Here there are 8 films with (100) faces, and the goal is the one whose minimum direct gap comes to 1.07 eV, within 0.10 eV. Each candidate is calculated separately with PBEsol, using Quantum ESPRESSO.

The earlier calculations give us the mean nearest-neighbour distance of every candidate, as the table shows:

```
candidate      crystal structure    film  mean nearest-neighbour distance (Å)
HfO2(100)               P4_2/nmc   3.6 Å                               1.9809
LiZnPS4(100)                 I-4  11.4 Å                               2.1238
Cs2IF(100)                P4/mbm  13.1 Å                               3.0448
GaAlN2(100)                P-4m2   4.7 Å                               1.8487
Na3VO4(100)                I-42m  10.0 Å                               1.9096
Sc2O3(100)                  C2/m   5.6 Å                               2.0219
Cu2GeSe3(100)               Imm2   4.0 Å                               2.3152
BaCa2As2(100)             Cmc2_1   6.9 Å                               2.9348
```

So, going by earlier results for films with (100) faces, a larger mean nearest-neighbour distance mostly means a smaller minimum direct gap, and that is how the candidate is chosen.

1. Our first pick is Na3VO4(100). It comes out at 2.79 eV.
2. The value lies above the target. A crystal with a larger mean nearest-neighbour distance should help, so LiZnPS4(100) (2.1238 Å) is next, giving 2.69 eV.
3. The result is too high, so a crystal with a larger mean nearest-neighbour distance comes next: BaCa2As2(100), with a mean nearest-neighbour distance of 2.9348 Å. It gives 0.31 eV.
4. The value is too low. The next choice is therefore Cu2GeSe3(100), which has a smaller mean nearest-neighbour distance of 2.3152 Å, and its result is 0.52 eV.

We were aiming for 1.07 eV, and combining everything computed so far with the rule we searched by, the wanted crystal should have a mean nearest-neighbour distance between 2.1238 Å and 2.3152 Å. The trouble is that no untried candidate lies in that range. Across four runs, the closest value was 0.52 eV, for Cu2GeSe3(100).